To find a crystal among 12 crystals that contain nitrogen whose Young's modulus equals 276 GPa within 8 GPa, we calculated the Young's modulus candidate by candidate using PET-MAD-S 1.6 in UPET 0.3.1. The table below lists the volume per atom of each candidate, as known from earlier calculations.

```
candidate           volume per atom (Å³)
ZrHf5Ga2N2 (Cm)                     16.4
ZrTaCN (P4/mmm)                     11.7
ZrTa2Nb3N6 (Cm)                     10.9
Zr6CN5 (P-3m1)                      12.3
Hf2MoN3 (P-3m1)                     11.1
ScIn3N4 (Pm-3m)                     12.3
ZrTiN (Pmn2_1)                      14.2
Sc4AlN5 (I4/m)                      10.7
ScAlGa2N4 (P-42m)                   11.9
La4H2N3F (P2/m)                     17.1
GaIn2B3P3N3 (P31m)                  13.1
ZrSi2Ge3N8 (C2)                     11.2
```

For crystals that contain nitrogen, a larger volume per atom has mostly been found alongside a lower Young's modulus in earlier results, which informed the order in which candidates were examined.

The initial calculation, for ZrTa2Nb3N6, gives 433 GPa.

This is above the target, so we turned to a crystal with a larger volume per atom, namely ZrTiN (14.2 Å³), which gives 274 GPa.

This crystal is therefore the one sought, and the search ended after two runs.